We seek the strain along [0001] under uniaxial stress at which the transverse strain of MoSeS (P-6m2) comes to 0.03 %, within 0.01 %. Each run is a calculation with SevenNet-l3i5+D3(BJ) in SevenNet. Runs are possible at -1, -0.5, +0.5 and +1 % and at no other setting.

At -1 %, the calculation yields 0.06 %. At this stage the value is too high. Because a crystal that is stretched in one direction usually shrinks across it, the search moves to -0.5 %. The result is 0.03 %. This value is close enough to the target of 0.03 %. No further run is needed.